### Setting the volume per atom of ZnCu2GeTe4 (I-42m) by adjusting the biaxial strain in the (100) plane

The aim of this search is to find the biaxial strain in the (100) plane at which the volume per atom of ZnCu2GeTe4 (I-42m) reaches 28.633 Å³, within 0.040 Å³. The question is answered with PBE calculations in VASP 6.6.1. Runs can be carried out only at -1, 0, +1 and +2 %, so the answer has to be found among these settings.

The first calculation, at 0 %, gives 28.134 Å³. Stretching a crystal usually gives it more volume, as is known from physics. With the current value too low, this fixes the side on which the next setting lies, and +2 % was therefore run. Its result was 28.616 Å³. This is within the tolerance, and the search ends here after two runs.